This study seeks the biaxial strain in the (001) plane that brings the band gap of TaNb2VO10 (P-4) to 2.27 eV, within 0.01 eV, by means of PBEsol calculations with VASP 6.6.1. The available runs are restricted to settings of -3.6, -2.4, -1.2 and 0 %.

A first calculation is made at 0 %, giving 2.09 eV. A result that is too low at the outermost setting leaves only one direction open. The subsequent run therefore used -1.2 %, for which the value was 2.19 eV. A linear estimate based on the last two runs places the target near -2.2 %. The closest available setting is -2.4 %, which yields 2.27 eV. This falls within the tolerance, and the search is accordingly concluded.